Calculations with PBEsol in GPAW are used to determine the biaxial strain in the (001) plane at which the band gap of Al2GaIn3Sb6 (P-4m2) equals 0.174 eV, within 0.007 eV. Runs can be performed at -2, -1, 0, +1 and +2 %, and at no other setting.

Starting at -1 %, the calculation returns 0.281 eV. Too high so far. The direction cannot be inferred from a single run, so the next run is at -2 %, with a result of 0.302 eV. The last change moved away from the target. The next run is therefore made at 0 %, in the opposite direction, and gives 0.256 eV. Not far enough yet, though in the right direction. At +2 %, further along, the result is 0.169 eV. This is within the tolerance, and the search was stopped after four runs. An interpolation between runs places exactly 0.174 eV at about +1.89 %.